## Searching crystals with the antifluorite structure for a chosen maximum zone-centre phonon frequency without LO shift

There are 11 crystals with the antifluorite structure to choose from, and the one wanted has a maximum zone-centre phonon frequency without LO shift of 248.4 cm⁻¹, to within 7.0 cm⁻¹. Its maximum zone-centre phonon frequency without LO shift is found by calculations with PBE in CP2K 2026.2, done for one candidate after another.

The table below lists the bulk modulus of each candidate, taken from earlier calculations.

| candidate | bulk modulus (GPa) |
|---|---|
| Pd2Si | 157.20 |
| Al2Au | 107.41 |
| Zn2Pt | 104.07 |
| In2Pt | 90.86 |
| Hg2Pt | 82.68 |
| Ti2Ni | 120.59 |
| Ga2Pt | 110.02 |
| Al2Ru | 124.57 |
| Co2P | 225.08 |
| Al2Pt | 129.96 |
| Al2Cu | 94.29 |

For crystals with the antifluorite structure, previous calculations suggest that a higher bulk modulus usually goes together with a higher maximum zone-centre phonon frequency without LO shift. The search made use of this trend.

Pd2Si is calculated first, with a result of 307.3 cm⁻¹. This is too high, so the next candidate has a lower bulk modulus: Al2Pt, with 129.96 GPa. It gives 292.8 cm⁻¹. The value is too high. The next choice is therefore Ga2Pt, which has a lower bulk modulus of 110.02 GPa, and its result is 158.3 cm⁻¹. A straight line through the two latest results points to a bulk modulus near 123.38 GPa. The remaining candidate closest to this is Al2Ru (124.57 GPa). The calculation yields 317.3 cm⁻¹. A linear estimate points to a bulk modulus of about 118.26 GPa. Among the remaining crystals, Ti2Ni is closest (120.59 GPa). For it, 249.2 cm⁻¹ is found. The result is within the tolerance, which means this crystal is the answer, found after five runs.